**Search over pressure for the volume per atom of KIn9Co2 (P6/mmm)**

For KIn9Co2 (P6/mmm), the pressure giving a volume per atom of 24.08 Å³, within 0.05 Å³, was sought. The runs used PBE in the unnamed code. Runs were available for 0, 0.5, 1 and 2 GPa, and only for these.

At 1 GPa, the starting point, the result was 23.88 Å³.

The value so far was too low. Because pressure lowers the volume per atom, the next run used 0.5 GPa, which gave 24.11 Å³.

With this the target of 24.08 Å³ was met within the tolerance, and the search stopped.